We want to find, among 16 crystals that contain tin, a crystal with a maximum zone-centre phonon frequency without LO shift of 243.6 cm⁻¹, allowing 20.0 cm⁻¹ either way. The maximum zone-centre phonon frequency without LO shift is calculated one candidate after another with GFN1-xTB in tblite. Each candidate is listed below together with its mean atomic mass, which is known beforehand.

| candidate | mean atomic mass (u) |
|---|---|
| Ge3Sn (Cmcm) | 84.1 |
| Si10GeSn5 (P2) | 59.2 |
| SiGe4Sn5 (R3m) | 91.2 |
| Si5SnC6 (Pm) | 27.6 |
| Ga4CdSnO8 (F-43m) | 45.6 |
| Si3Ge4Sn (I-42m) | 61.7 |
| Ge13Sn (Cm) | 75.9 |
| SiSn (wurtzite) | 73.4 |
| Si3SnC4 (P-43m) | 31.4 |
| Si7Sn (P-4m2) | 39.4 |
| Si3Ge4Sn3 (Cm) | 73.1 |
| SiGeSn2 (P3m1) | 84.5 |
| Si6Ge3Sn2C5 (P3m1) | 42.7 |
| Si3Ge4Sn (P-4m2) | 61.7 |
| SiGe4Sn5 (Cm) | 91.2 |
| Si3Sn (Pmn2_1) | 50.7 |

For crystals that contain tin, earlier results indicate that mean atomic mass and maximum zone-centre phonon frequency without LO shift mostly run against each other. A higher mean atomic mass tends to mean a smaller value of maximum zone-centre phonon frequency without LO shift, and we let this steer the search.

For Si10GeSn5, our first candidate, the result is 472.0 cm⁻¹. This is too high, so we turn to a crystal with a higher mean atomic mass: Ge3Sn, whose mean atomic mass is 84.1 u. It gives 245.6 cm⁻¹. This is the crystal we were looking for, and it took two runs to find it.